# The net spin moment per atom across crystals that contain nickel and how to hit a target

To find which of 11 crystals that contain nickel has a net spin moment per atom of 0.33 μB within 0.02 μB, we run rev-vdW-DF2 calculations in VASP, one candidate at a time.

Earlier calculations give the mean nearest-neighbour distance of each candidate, as listed below.

<table>
<tr><th>candidate</th><th>structure</th><th>mean nearest-neighbour distance (Å)</th></tr>
<tr><td>NiSnCl2O2</td><td>Pmm2</td><td>2.185</td></tr>
<tr><td>FeNiCl4</td><td>C2/m</td><td>2.407</td></tr>
<tr><td>NiSnBr6</td><td>R3</td><td>2.555</td></tr>
<tr><td>Ni2Pt</td><td>I4/mmm</td><td>2.509</td></tr>
<tr><td>CrNiBr3Cl3</td><td>R3</td><td>2.369</td></tr>
<tr><td>NiH2O2</td><td>C2/m</td><td>1.198</td></tr>
<tr><td>NiBrCl</td><td>R3m</td><td>2.446</td></tr>
<tr><td>NiSb2F12</td><td>P-1</td><td>1.929</td></tr>
<tr><td>Ni4Cu5Pt</td><td>P4/mmm</td><td>2.460</td></tr>
<tr><td>NiH12N6O4</td><td>C2/m</td><td>1.136</td></tr>
<tr><td>FeNiP2S6</td><td>C2</td><td>2.124</td></tr>
</table>

Looking at earlier results for crystals that contain nickel, a larger mean nearest-neighbour distance usually comes with a larger net spin moment per atom. The search makes use of this.

We begin with NiBrCl, whose net spin moment per atom comes out as 0.67 μB. That is too high, so we turn to a crystal with a smaller mean nearest-neighbour distance: FeNiP2S6, whose mean nearest-neighbour distance is 2.124 Å. It gives 0.20 μB. A straight line through the last two results puts the target at a mean nearest-neighbour distance of about 2.213 Å. Of the remaining candidates, NiSnCl2O2 (2.185 Å) comes closest, and it gives 0.33 μB. That makes it the crystal the search was after, and it ends after three runs.